**A screen of crystals that contain cadmium for a chosen minimum direct gap**

The question was which of 13 crystals that contain cadmium had a minimum direct gap of 1.542 eV, within 0.050 eV. We calculated the minimum direct gap one candidate at a time, with LAK in VASP 6.6.1. The crystal structures had been relaxed with r2SCAN before these calculations. The table below lists the known mean atomic mass of each candidate.

<table>
<tr><th>candidate</th><th>structure</th><th>mean atomic mass (u)</th></tr>
<tr><td>Zn2CdHgTe2Se2</td><td>Cmm2</td><td>107</td></tr>
<tr><td>Zn2Cd3HgTe6</td><td>Cm</td><td>120</td></tr>
<tr><td>MgCdSe2</td><td>P3m1</td><td>74</td></tr>
<tr><td>CdSb</td><td>Pbca</td><td>117</td></tr>
<tr><td>Zn2Cd3HgSe6</td><td>Cm</td><td>95</td></tr>
<tr><td>ZnCd5Se5S</td><td>Cm</td><td>88</td></tr>
<tr><td>Cd5Te4S</td><td>R3m</td><td>110</td></tr>
<tr><td>CdS</td><td>wurtzite</td><td>72</td></tr>
<tr><td>Cd3Se2S</td><td>P3m1</td><td>88</td></tr>
<tr><td>Zn2Cd3HgS6</td><td>Cm</td><td>72</td></tr>
<tr><td>Mg2Zn5CdO8</td><td>Cm</td><td>38</td></tr>
<tr><td>AlTlCdTe4</td><td>I-4</td><td>122</td></tr>
<tr><td>CdHg2Se2S</td><td>Imm2</td><td>117</td></tr>
</table>

Earlier results for crystals that contain cadmium showed a pattern. Those with a higher mean atomic mass mostly had a smaller minimum direct gap. This guided the choice. Zn2CdHgTe2Se2 was calculated first. The minimum direct gap was 0.769 eV. Below the target. A crystal with a lower mean atomic mass was needed. We took CdS (72 u), which gave 1.964 eV. Too high. The next candidate needed a higher mean atomic mass. ZnCd5Se5S had 88 u and gave 1.498 eV. That was within the tolerance, so this crystal was the one sought. No more crystals were tried.